Setting the pressure to hit a target volume per atom for Si2GeSn3N8 (Cm)

I looked for the pressure at which Si2GeSn3N8 (Cm) has a volume per atom of 10.868 Å³, within 0.020 Å³. The runs used r2SCAN in the unnamed code. Keep in mind that the settings are limited to 0, 2.5, 5 and 10 GPa.

The starting point was 0 GPa, which gave 10.982 Å³.

We are too high at this point. It is known that pressure lowers the volume per atom. That points to 5 GPa, which gives 10.753 Å³.

A straight line through the last two runs reaches the target at about 2.5 GPa. The nearest available setting is 2.5 GPa. It gave 10.864 Å³.

This lies within the tolerance of the target. The search took three runs.